For B2SbAs (R3m), we search for the strain along [0001] under uniaxial stress that brings the transverse strain to -0.22 %, accepting any result within 0.02 %. All runs use optB88-vdW in VASP. Runs are available at -2, -1, +1 and +2 % and at no other settings.

A first calculation at -2 % returns 0.26 %.

The value obtained so far is too high. Since a crystal that is stretched in one direction usually shrinks across it, the next run uses -1 %, which gives 0.13 %.

A straight line through the last two runs reaches the target at about +1.7 %. The nearest available setting is +2 %, which gives -0.22 %.

The result is close enough to the target of -0.22 %, and no further runs are needed.